We seek, among 15 crystals that contain boron, one whose quasiparticle mass enhancement is 2.6 within 0.1, calculating the quasiparticle mass enhancement of one candidate at a time with PBEsol+DMFT in w2dynamics. Structural relaxation was done separately, with PBEsol. The calculations assume a paramagnet at 600 K. The table lists the maximum instantaneous d-shell moment of each candidate as obtained in earlier calculations.

```
candidate	structure	max. instantaneous moment of a d shell (μB)
MnFeB	P4/mbm	2.028
Fe2B	I4/mcm	1.929
MnCrB2	P2/c	2.010
CrB2	P6/mmm	2.035
Fe5B2	C2/c	2.087
VB	Cmcm	1.760
MnFeB	P4/nbm	1.993
MnCrB2	I-4m2	2.123
Co5B2	C2/c	1.517
Mn3B4	Immm	2.181
Fe6Si2B	P-62m	2.087
MnB	I4_1/amd	2.149
MnB	Cmcm	2.148
CrB	I4_1/amd	1.861
Fe6SiGeB	P-6	2.136
```

Among crystals that contain boron, a larger maximum instantaneous d-shell moment has mostly gone with a larger quasiparticle mass enhancement in earlier results. The choice of candidate follows this trend. The first candidate is MnFeB (P4/nbm). Its quasiparticle mass enhancement: 1.8. Below the target, so the choice moves to a larger maximum instantaneous d-shell moment. Mn3B4 (2.181 μB) gives 3.0. The last two results, joined by a straight line, place the target near a maximum instantaneous d-shell moment of 2.118 μB. MnCrB2 (I-4m2), with 2.123 μB, comes nearest and gives 2.3. The linear estimate for the maximum instantaneous d-shell moment is about 2.148 μB, and of the remaining candidates MnB (Cmcm) comes nearest, with 2.148 μB. It gives 2.6. The result matches the target 2.6, so this is the crystal looked for. The search stops after four runs.